Screening of crystals that contain molybdenum for a specified formation energy

The aim was to find, among 15 crystals that contain molybdenum, a crystal whose formation energy equals -2.03 eV/atom to within 0.09 eV/atom. Each candidate was calculated in turn using PBEsol in GPAW. The table below gives the mean nearest-neighbour distance of every candidate as known from previous calculations.

```
candidate	mean nearest-neighbour distance (Å)
VMoN2 (Pmma)	2.092
WMo7 (P2/m)	2.709
InFeMo (I4mm)	2.570
AlOs2Mo (Heusler)	2.638
WMoN2 (P-6m2)	2.162
WMoO6 (P4mm)	1.805
Ta2WMoP4 (P3m1)	2.474
HfCo4Mo (F-43m)	2.489
Cu3Mo (P-6m2)	2.554
NiPtMo2Si4 (Pm)	2.331
CuMo (R-3m)	2.643
WMo2 (CdI2 type)	2.715
GaMo3 (Pm-3n)	2.530
Ni2RhMo (P3m1)	2.522
WMoO6 (Cmcm)	1.803
```

In previous work on crystals that contain molybdenum, crystals with a larger mean nearest-neighbour distance were found for the most part to have a higher formation energy. This observation informed the order in which candidates were examined.

WMo7 was calculated first, with a formation energy of 0.00 eV/atom. Since the value was too high, WMoO6 (P4mm) was calculated next, its mean nearest-neighbour distance of 1.805 Å being smaller. The result was -2.07 eV/atom. As the value lies within the tolerance, this is the crystal sought, found after two runs.